The aim is to find the biaxial strain in its plane that gives BiSbTeSe2 (single layer) an electron affinity of 4.77 eV, to within 0.02 eV. Runs with HSE06@PBE in GPAW 26.7.0 settle the question. The crystal structures were relaxed with PBE before these calculations. Runs are available only at the following settings: 0, +1, +2 and +3 %.

A first run at +3 % yields 5.01 eV. A first run at the edge of the range gave too high a value. There is nothing further out to try, so the search moves inward to +1 %, which yields 4.77 eV. That falls within the tolerance, which completes the search in two runs.